The aim here is to find the share of Cl replaced by H that gives KCl (rock salt) a volume per atom of 27.987 Å³, within 0.400 Å³. All runs use PBEsol, in VASP. Values can be obtained at 0, 25, 50, 75 and 100 %, but not in between.

The first run, at 100 %, gives 22.001 Å³. Too low a result at the end of the range leaves only one direction open. The first run gave such a result. The next run therefore uses 75 %. It yields 25.622 Å³. By a linear estimate from the last two runs, the target lies at about 59 %. The next run is at 50 %, the closest setting. It gives 27.790 Å³. The result is close enough to the target. The search took three runs.